**Which of the crystals of space group P-62m had the wanted density**

We looked among 11 crystals of space group P-62m for one whose density came to 6.79 g/cm³, within 0.40 g/cm³, calculating one candidate after another with PBE in VASP. The table gives the mean atomic mass of each candidate, known in advance.

| candidate | mean atomic mass (u) |
|---|---|
| SiGe2 | 58 |
| Pt2Ge | 154 |
| Ti5C | 42 |
| Al3B2As | 30 |
| Al5N | 25 |
| TiPd2Ge4 | 79 |
| SiB6 | 13 |
| TiZn3N3 | 41 |
| Mg7Se | 31 |
| Al4B3P | 21 |
| TiW2N3 | 76 |

Previous calculations on crystals of space group P-62m had shown a tendency for the density to be higher when the mean atomic mass was higher. That tendency guided which candidate came next.

First came Al3B2As, and its density turned out to be 2.84 g/cm³.

Since the value was below the target, TiW2N3 was tried next, with a higher mean atomic mass of 76 u. The result was 12.56 g/cm³.

The last two points, on a straight line, placed the target at a mean atomic mass of about 49 u. Among those left, Ti5C with 42 u came closest. Its result was 4.63 g/cm³.

Joining the last two results with a straight line suggested a mean atomic mass near 51 u. SiGe2, at 58 u, was the nearest remaining choice and gave 5.35 g/cm³.

That was where the search stopped. Both the earlier results and the guiding rule pointed to a mean atomic mass between 58 u and 76 u, but none of the remaining candidates sat in that window. SiGe2 had come closest, at 5.35 g/cm³.